The task is to find the biaxial strain in the (010) plane that gives ZrCo5RuGe6 (Cmm2) a strain normal to the plane of 1.9 %, to within 0.3 %. The strain normal to the plane is calculated with PBEsol in VASP. Calculations can be run only at the settings -3, -1.5, +1.5 and +3 %.

The search starts at -1.5 %, where the value is 1.1 %. The current value is too low. Since a crystal that is stretched in a plane usually gets thinner across it, the setting should move accordingly. The next run uses -3 %. Its value is 2.4 %. The settings -3 % and -1.5 % are neighbours in the list of those available. The target of 1.9 % lies between their results. Neither result falls within the tolerance. The closer of the two is -3 %, with 2.4 %. A straight line between the two results reaches the target at about -2.4 %.